The aim is to identify, from 12 crystals of three elements, a crystal whose refractive index equals 2.14 with a tolerance of 0.05. Candidates are calculated one after another with r2SCAN+D3(BJ) in the unnamed plane-wave code. Previously computed values of the band gap are collected for all candidates in the following table.

| candidate | structure | band gap (eV) |
|---|---|---|
| YVO4 | I4_1/a | 3.18 |
| ScBr2Cl | Pm | 2.78 |
| AlAgO2 | P6_3/mmc | 1.94 |
| MgAl2O4 | spinel | 6.29 |
| SrSiO3 | cubic perovskite | 3.92 |
| NaNbO3 | R-3 | 4.59 |
| MgGeO3 | Cmcm | 3.78 |
| TaAgO3 | cubic perovskite | 2.39 |
| WSeS | P-3m1 | 0.97 |
| GaAlP2 | R3m | 0.93 |
| YAl3O6 | R3 | 5.94 |
| LaGaO3 | R-3c | 4.55 |

Previous results for crystals of three elements reveal an inverse correlation: those with a larger band gap mostly exhibit a lower refractive index. This informs the order of evaluation. The initial calculation, for TaAgO3, returns a refractive index of 2.40. As this exceeds the target, a crystal with a larger band gap is chosen next: YVO4, with 3.18 eV, which gives 2.15. As this matches the target within the tolerance, the crystal sought has been found and the search terminates.